Which of these 10 crystals that contain gallium has an estimated Vickers hardness of 8.4 GPa, within 0.1 GPa? We calculate the estimated Vickers hardness one candidate at a time, using PET-OMat-S in UPET. From earlier calculations, the formation energy of every candidate is known. It is listed below.

| candidate | structure | formation energy (eV/atom) |
|---|---|---|
| Ga3AsPN | P2_1 | -0.316 |
| AlGa6InSb8 | F-43m | -0.129 |
| GaIn6As6P | R3m | -0.224 |
| Ga4SbAs2P | Amm2 | -0.264 |
| Ga2In3As3P2 | Imm2 | -0.263 |
| AlGaIn2Sb3As | Pmm2 | -0.141 |
| GaIn5As2P4 | P1 | -0.248 |
| Al5GaSb3As2P | Pm | -0.283 |
| Ga2BSb2As | Imm2 | 0.099 |
| Ga3In4P7 | R3m | -0.280 |

Guide for the choice: among crystals that contain gallium, a higher formation energy has mostly come with a lower estimated Vickers hardness in earlier results.

The first run is on Ga3In4P7. It gives 5.4 GPa.

The result is below target. We move to a lower formation energy and pick Ga3AsPN (-0.316 eV/atom). Result: 8.4 GPa.

The target was 8.4 GPa. This crystal meets it, so the search stops.